This search runs through 15 crystals of space group R3m that contain oxygen to find a band gap of 1.78 eV, allowing 0.20 eV. Calculations with HSE06@PBE in GPAW are done for one crystal at a time. Relaxation of the structures was done separately, with PBE, before the present calculations. For all candidates, the mean atomic mass is known in advance. The values are as follows.

| candidate | mean atomic mass (u) |
|---|---|
| NaNO3 | 17 |
| KIO3 | 43 |
| CsClO3 | 43 |
| HfSnPb2O6 | 81 |
| KClO3 | 25 |
| RbBrO3 | 43 |
| KLiTa2O6 | 50 |
| RbIO3 | 52 |
| CaSnO2 | 48 |
| NaLaSeO | 64 |
| SrZrHfSnO6 | 57 |
| KNO3 | 20 |
| ZnSnO2 | 54 |
| SrSnO2 | 60 |
| SrHfCO | 74 |

Previous results for crystals of space group R3m that contain oxygen relate the two properties. Those with a higher mean atomic mass mostly have a smaller band gap, and this directs the choice.

1. RbIO3 is calculated first and gives a band gap of 3.85 eV.
2. To bring the value down, a candidate with a higher mean atomic mass is taken: SrHfCO, at 74 u. The result is 1.87 eV.

This is the crystal sought. The search ends after two runs.